## Screening crystals that contain scandium by maximum zone-centre phonon frequency without LO shift

To find a maximum zone-centre phonon frequency without LO shift of 314.80 cm⁻¹, within 20.00 cm⁻¹, among 8 crystals that contain scandium, we evaluate the candidates one at a time with PET-OMat-S in UPET 0.3.1.

Previous calculations fix the volume per atom of every candidate. The table below gathers these results.

| candidate | structure | volume per atom (Å³) |
|---|---|---|
| KScHf2Se6 | Amm2 | 28.9 |
| YSc2N3 | I4/mmm | 12.7 |
| Sc4GaPt3 | R-3m | 18.3 |
| Sc5GaN6 | C2/m | 11.3 |
| Sc2Al2InN5 | Immm | 10.8 |
| Sc2GeS4 | I-4m2 | 20.9 |
| Sc2GeSe4 | I-4m2 | 23.9 |
| Sc2GeTe4 | I-4m2 | 29.5 |

Earlier results indicate that, within crystals that contain scandium, the maximum zone-centre phonon frequency without LO shift is mostly lower where the volume per atom is larger. This trend guides the selection.

1. We begin with Sc5GaN6 and obtain 649.06 cm⁻¹.
2. The value lies above the target, and Sc2GeS4, with a larger volume per atom of 20.9 Å³, comes next. The calculation yields 308.85 cm⁻¹.

This crystal fits the target of 314.80 cm⁻¹, and the search concludes after two runs in total.